This section determines, by rev-vdW-DF2 calculations in VASP 6.6.1, the biaxial strain in the (001) plane that brings the band gap of GePbSeS (Pm) to 0.338 eV with a tolerance of 0.020 eV. It should be borne in mind that the workflow permits runs at -2.4, -1.2, 0, +1.2 and +2.4 % alone.

The search begins at 0 %, where the value is 0.620 eV. Too high so far. A second run, needed to establish the direction, is made at +1.2 % and returns 0.709 eV.

A straight line through the last two runs reaches the target at about −3.8 %. The nearest available setting is −2.4 %, which gives 0.339 eV. With 0.339 eV at −2.4 %, the target of 0.338 eV is met. The search is complete after three runs.

The table below gives each of the runs described above, in the order in which they were completed.

| strain (%) | band gap (eV) |
|---|---|
| 0 | 0.620 |
| 1.2 | 0.709 |
| −2.4 | 0.339 |